This search looks for the biaxial strain in the (001) plane that gives ZrAlCN (P4/mmm) a strain normal to the plane of 0.6 %, allowing 0.1 %. All runs are done in CP2K with PBE. Runs are possible only at the following settings: -1.5, -0.75, +0.75 and +1.5 %.

Run 1 is made at +0.75 %. Result: -0.5 %. So far the result is too low. It is known that a crystal that is stretched in a plane usually gets thinner across it. The next setting is therefore -1.5 %, and it yields 1.1 %. A straight line through the two latest results gives about -0.80 %. The nearest setting that can be used is -0.75 %. It gives 0.6 %. This is within the tolerance of the target, and the search stops after three runs.